At which pressure does the minimum direct gap of AlP (zinc blende) reach 3.53 eV, within 0.02 eV? We answer this with PW91 calculations in FLEUR MaX-R8.1. The atomic positions and cell shapes were relaxed with PBEsol first. The available runs cover 0, 1.5, 3 and 6 GPa, and no other settings.

Starting at 0 GPa, we obtain 3.25 eV.
Our first run sat at the end of the range of settings, and its value came out too low. Only settings on one side remain, so we try 3 GPa next, which gives 3.53 eV.
That meets the target of 3.53 eV within the tolerance, and the search ends.